Searching crystals that contain aluminium for a target maximum zone-centre phonon frequency without LO shift

The maximum zone-centre phonon frequency without LO shift of 15 crystals that contain aluminium is not yet known. One with 620.57 cm⁻¹, within 20.00 cm⁻¹, is wanted. They are calculated one at a time with PBE in VASP. Earlier calculations provide the volume per atom of every candidate. The table shows them.

```
candidate            volume per atom (Å³)
Al3Ga2InN6 (P3m1)                   11.86
LaAlO3 (I4/mcm)                     11.13
Al5GaSb6 (P3m1)                     30.21
Al2CdS4 (I-4)                       23.26
LiAl2Pd (Heusler)                   14.22
Al5Ag (C2/m)                        16.73
AlBPN (P3m1)                        11.62
Al2CuAg (P4/mmm)                    15.29
Al2RhMo (P4/mmm)                    14.43
Sc2Al3In3N8 (Cmm2)                  13.50
SrTiAl2O6 (P4/mmm)                  10.11
Al2InP3 (Pmm2)                      22.53
Al4In4Sb3AsP4 (R3m)                 27.37
Al2Ga2PN3 (P3m1)                    13.17
Al5InN6 (R32)                       10.88
```

Earlier results on crystals that contain aluminium give a trend. Where the volume per atom is larger, the maximum zone-centre phonon frequency without LO shift is mostly lower. The choice of candidate follows it. The first calculation, for Al2RhMo, gives 380.19 cm⁻¹. That is too low. The next candidate has a smaller volume per atom. It is SrTiAl2O6, at 10.11 Å³, and it gives 868.10 cm⁻¹. By a straight line through the last two results, the target lies near a volume per atom of 12.30 Å³. Al3Ga2InN6 comes closest among the rest (11.86 Å³) and gives 797.12 cm⁻¹. That is too high. The next candidate has a larger volume per atom. It is LiAl2Pd, at 14.22 Å³, and it gives 419.19 cm⁻¹. The linear estimate from the last two results is a volume per atom of about 12.96 Å³. Among the remaining candidates, Al2Ga2PN3 is nearest, with 13.17 Å³. The result is 690.24 cm⁻¹. The result is above the target, so a crystal with a larger volume per atom comes next. This is Sc2Al3In3N8, with 13.50 Å³. Its result is 674.75 cm⁻¹. Nothing was found in six runs. By the search rule and the results so far, the volume per atom of the wanted crystal lies between 13.50 Å³ and 14.22 Å³. No candidate left to try falls there. The closest was Sc2Al3In3N8's, 674.75 cm⁻¹.